The search looks for the share of Pt replaced by Ag that brings the density of Pt (fcc) to 21.03 g/cm³ within 0.50 g/cm³, using r2SCAN calculations in VASP 6.6.1. Each run must use one of the following settings: 0, 25, 50, 75 and 100 %.

The first run, at 25 %, gives 18.39 g/cm³. The value is too low. With only one run the direction is unknown, so the next run probes 75 % and gives 12.92 g/cm³.

The linear estimate from the last two runs is about 1 %. The next run uses the nearest available setting, 0 %, and gives 21.13 g/cm³. That is close enough to 21.03 g/cm³, and no further runs are made.